The question was at which share of Hf replaced by Zr the volume per atom of Hf3AlN (Cmcm) reaches 16.91 Å³, to within 0.03 Å³. I've tried to answer it with HSE06 calculations in the unnamed plane-wave code. The calculations can only be run at 0, 33.3, 66.7, 83.3 and 100 %.

The first run, at 83.3 %, gave 17.23 Å³. Since the result is above the target and one run says nothing about the direction, I ran a second calculation at 100 %, which came to 17.33 Å³. A straight line through the last two runs reaches the target at about 30 %. The nearest available setting is 33.3 %, which gave 16.91 Å³. That falls within the tolerance, so no further runs were needed.